### Ba2ZrTiO6 (P4/mmm): setting the band gap by changing the biaxial strain in the (001) plane

For Ba2ZrTiO6 (P4/mmm), the biaxial strain in the (001) plane is changed until the band gap is 1.65 eV, within 0.01 eV. All runs are done with PBEsol in VASP 6.6.1. Only the values -3, -1.5, 0, +1.5 and +3 % can be sampled in the calculations.

The starting point is -3 %. It gives 1.86 eV. Run one used the outermost setting, and the value came out too high. The remaining settings are all on one side. The search moved to -1.5 %. This run gave 1.85 eV.

Not far enough yet. Continuing in the same direction, the run at 0 % gives 1.80 eV. From a straight line through the last two points, the target lies at about +4.5 %. The run at +3 % gives 1.65 eV. The value is within the tolerance. No further runs are needed. The search took four runs.